Tuning the density of states near the Fermi level of TiNiSi (Pnma) by thickness of a film with (001) faces

This search determines the thickness of a film with (001) faces that brings the density of states near the Fermi level of TiNiSi (Pnma) to 1.17 states/eV per atom, within 0.02 states/eV per atom. Calculations use PBEsol and are performed in Quantum ESPRESSO. Runs are available only at the following settings: 3.5, 7, 10.4 and 13.9 Å.

At 7 Å, the calculated value is 1.03 states/eV per atom. Result too low. To establish the direction, the next run is at 3.5 Å: 1.17 states/eV per atom. This meets the target within the tolerance, which concludes the search.